# CsW2O6 (Fd-3m): adjusting biaxial strain in the (001) plane to reach a required density

We seek the biaxial strain in the (001) plane for which the calculated density of CsW2O6 (Fd-3m) equals 7.307 g/cm³ within 0.020 g/cm³. All runs use PBEsol in VASP 6.6.1. Runs can be carried out at -4.5, -3, -1.5 and 0 %, and at no other setting.

The search starts at 0 %. The result there is 7.154 g/cm³. The value so far is too low. Since stretching a crystal usually lowers its density, the next setting is −3 %, which gives 7.448 g/cm³. The last two results, joined by a straight line, meet the target at about −1.6 %. At −1.5 %, the available setting closest to this, the result is 7.296 g/cm³. This meets the target of 7.307 g/cm³ within the tolerance. The search is complete.